Which of the crystals that contain silicon reaches the wanted longitudinal speed of sound

Among 8 crystals that contain silicon, the aim is to find a crystal with a longitudinal speed of sound of 5.6 km/s, within 0.1 km/s. Each candidate is calculated in turn, using PET-OMat-S in UPET.

Each candidate's mean atomic mass is already known and serves as a guide. The values are listed below.

```
candidate             mean atomic mass (u)
VFeSi (half-Heusler)                  45.0
CoNi2RuSi8 (P2/m)                     41.8
Ca3Si5Ge (R3)                         37.0
FeCoSiGe (P2_1)                       53.9
Y4MnFe3Si4 (P-4m2)                    57.5
W2Mo2Si7Ge (P4mm)                     69.1
Si3Ge4Sn3 (R3m)                       73.1
Si4GeC5 (I-4)                         24.5
```

Among crystals that contain silicon, earlier results show that those with a higher mean atomic mass mostly have a lower longitudinal speed of sound. This guides the choice of the next candidate.

The first candidate is VFeSi, whose longitudinal speed of sound comes out as 7.0 km/s.

With the last result too high, Y4MnFe3Si4 is chosen next for its higher mean atomic mass of 57.5 u. Its calculation gives 5.3 km/s.

From the last two points, a linear estimate suggests a mean atomic mass of roughly 55.3 u. The candidate nearest to this is FeCoSiGe, with 53.9 u, and its result is 6.3 km/s.

The search finishes without success after three runs. The computed values, read together with the selection rule, narrow the expected mean atomic mass to the range from 53.9 u to 57.5 u, and no candidate that has not yet been run lies within it. The closest of the completed calculations was for Y4MnFe3Si4, which gave 5.3 km/s.